### Finding the biaxial strain in the (010) plane at which CoNi2Pd (Pmm2) reaches a target in-plane stress

To locate the biaxial strain in the (010) plane at which CoNi2Pd (Pmm2) attains an in-plane stress of −6.387 GPa within 1.000 GPa, we performed PET-OMat-S calculations in UPET at several settings. Only the settings -2.4, -1.2, +1.2 and +2.4 % are admissible in the runs, which means that the search proceeds over these values alone.

We begin at +1.2 %, where the calculation yields 3.501 GPa.
As the current result is too high and more stretching needs more tensile stress, the search continues on the side this indicates, with −1.2 %. That run gives −4.252 GPa.
A straight line through the last two runs reaches the target at about −1.9 %. The nearest available setting is −2.4 %, and there the calculation gives −9.463 GPa.
Since −2.4 % and −1.2 % are adjacent settings whose results bracket the target of −6.387 GPa, and neither result falls within the tolerance, the search closes without success. The best available choice is −1.2 %, at −4.252 GPa, and the straight line joining the two results meets the target at about −1.7 %.